Problem: which of 14 crystals of space group C2/m has a net spin moment per atom of 1.420 μB within 0.050 μB? The net spin moment per atom is calculated one candidate at a time with PBE in VASP 6.6.1. Values of density of states near the Fermi level for the candidates, from earlier calculations:

\begin{tabular}{lr}
\hline
candidate & DOS within 0.2 eV of the Fermi level (states/eV per atom) \\
\hline
MnFeNi2 & 1.507 \\
Nb3Cr2N5 & 0.476 \\
NiPd & 1.551 \\
ZrRuPb2O6 & 0.298 \\
Ni5Pd & 1.688 \\
Fe2Ni3Pt3 & 1.056 \\
Ni5Au2 & 1.711 \\
HfRuPb2O6 & 0.308 \\
Fe2CoNi4Pd & 0.753 \\
CoCu2 & 0.992 \\
Sr2RuSnO6 & 0.501 \\
MnFeB8 & 0.129 \\
MgNiPd2O4 & 0.324 \\
FeNiPd2O4 & 0.724 \\
\hline
\end{tabular}

Among crystals of space group C2/m, a higher density of states near the Fermi level has in earlier results mostly gone with a larger net spin moment per atom. The choice of candidates follows this rule.

1. Run 1: Fe2Ni3Pt3, 1.064 μB.
2. Too low. Next: MnFeNi2, with a higher density of states near the Fermi level (1.507 states/eV per atom). Result: 1.422 μB.

The tolerance is met, and this crystal is the one looked for. The search took two runs.